# Finding a crystal with a wanted formation energy among crystals that contain zirconium

Target: a formation energy of -0.74 eV/atom, within 0.10 eV/atom, among 16 crystals that contain zirconium. Candidates are computed one by one using r2SCAN in VASP.

The table lists the volume per atom of each candidate, taken from earlier calculations.

```
candidate   structure  volume per atom (Å³)
ZrSiSe         P4/nmm                  18.6
Zr2HfSiO8          Cm                  12.8
ZrPdTe2S2        P2/m                  24.2
Zr3C           P6_322                  19.1
PbZrO3           Pbam                  14.4
ZrTiPb2O6        Pmm2                  13.8
ZrTi2NbSi4       Pmm2                  16.0
ZrW3Si5            Cm                  15.0
Zr5TiN6         P-6m2                  11.7
SrCaZrSnO6      F-43m                  13.7
ZrTiGe2O6        P4mm                  13.1
ZrHfTi2S8        C2/m                  21.6
NaLaZr2O6       I-42m                  13.6
Cs2ZrPCl        P-6m2                  40.9
ZrWSi           P-62m                  16.8
Zr2SeC       P6_3/mmc                  16.5
```

The choice is guided by earlier results for crystals that contain zirconium: where the volume per atom is larger, the formation energy is mostly higher.

1. Starting with ZrSiSe, the formation energy comes out as -1.21 eV/atom.
2. Too low. Next is ZrHfTi2S8, with the larger volume per atom of 21.6 Å³, giving -1.64 eV/atom.
3. ZrHfTi2S8 took the value further from the target despite its volume per atom, so the rule of thumb has limits here. We continue. Since the value is too low, we pick ZrPdTe2S2 with its larger volume per atom (24.2 Å³) and obtain -0.73 eV/atom.

The target, -0.74 eV/atom, is met within tolerance, so the search ends with this crystal after three runs.